We search for the biaxial strain in the (001) plane at which the net spin moment per atom of MnCoNiPt (Imma) equals 1.18 μB within 0.01 μB, using WC in FLEUR. All calculations start from structures that had been relaxed with PBEsol. Runs can only be done at -3, -2, -1 and 0 %. Nothing in between is available.

A first run at 0 % gives a value of 1.22 μB. With the first run at an extreme setting giving too high a value, there was only one way to go, and -2 % was run next, giving 1.14 μB. The linear estimate from the last two runs puts the target near -1.0 %. We run at -1 %, the closest setting, and obtain 1.18 μB. This meets the tolerance, which ends the search after three runs.